**Finding a crystal with a wanted elastic constant C12 among crystals of the CsCl type**

Using SevenNet-l3i5 in SevenNet 0.13.0, we will calculate the elastic constant C12 of 10 crystals of the CsCl type one by one until we find one at 169.90 GPa, allowing a deviation of 6.00 GPa.

Since the mean nearest-neighbour distance of each candidate was calculated earlier, we can list it right away:

```
candidate	mean nearest-neighbour distance (Å)
TiAg	2.834
AlRh	2.603
GaRu	2.628
ScAg	2.981
YCu	3.012
NiSi	2.448
RuSi	2.546
MnSi	2.440
TaNb	2.876
NiSn	2.778
```

What do earlier results for crystals of the CsCl type tell us? Mostly, a larger mean nearest-neighbour distance goes together with a lower elastic constant C12, and we will let this guide the choice. The first candidate is TiAg, and its elastic constant C12 comes out as 115.29 GPa. Because the result is too low, we choose GaRu, whose mean nearest-neighbour distance of 2.628 Å is smaller. Its result is 167.10 GPa. This crystal matches the target, which ends the search after two runs.